Calculations with PBEsol (PySCF 2.15.1) were used to establish which biaxial strain in its plane brings the work function of VS2 (single layer) to 5.584 eV, with a tolerance of 0.006 eV. Runs are restricted to -2.4, -1.2, 0, +1.2 and +2.4 %.

At +2.4 %, the initial value is 5.660 eV.

The first run was made at one end of the available range, and its result was too high. Only settings on one side of it therefore remain, and the next run uses +1.2 %, which gives 5.615 eV.

Next, 0 % is chosen as the available setting nearest to +0.4 %, where a straight line through the last two results meets the target. It gives 5.582 eV.

Since this is within the tolerance, no further runs are needed, and the search is complete after three runs.